**Locating the biaxial strain in the (001) plane at which ZrAlB4 (Pmmm) attains a prescribed minimum optical phonon frequency**

The question here is at which biaxial strain in the (001) plane the minimum optical phonon frequency of ZrAlB4 (Pmmm) reaches 143 cm⁻¹, within 2 cm⁻¹, and calculations with PET-MAD-S 1.6 in UPET 0.3.1 are used to answer it. Runs are possible at no settings other than -1, 0, +1 and +2 %, so the question can be answered only to within the spacing of this set.

We begin at +1 %, where the calculation gives 135 cm⁻¹. The result falls short of the target. With only one run it is not yet known which way the setting should change, so a second run follows at +2 %, and it yields 125 cm⁻¹.

Drawing a straight line through the last two points, one expects the target near +0.2 %. The run at 0 %, the nearest setting to this, yields 144 cm⁻¹. The result falls within the tolerance of the target, and the search is complete after three runs.